**The pressure that gives TiPd4Ge (P-6m2) a chosen volume per atom**

Task: find the pressure at which the volume per atom of TiPd4Ge (P-6m2) reaches 14.317 Å³, within 0.030 Å³. Calculations with PBEsol in CP2K 2026.2 answer this. Runs are possible only at 0, 3, 6 and 9 GPa.

A first calculation at 0 GPa returns 14.946 Å³. Current value: too high. It is known that pressure lowers the volume per atom. Accordingly, 6 GPa comes next and gives 14.496 Å³. By a linear estimate, the target lies near 8.4 GPa. The next run uses the nearest setting, 9 GPa, and returns 14.299 Å³. Here the search ends, since the result is within the tolerance.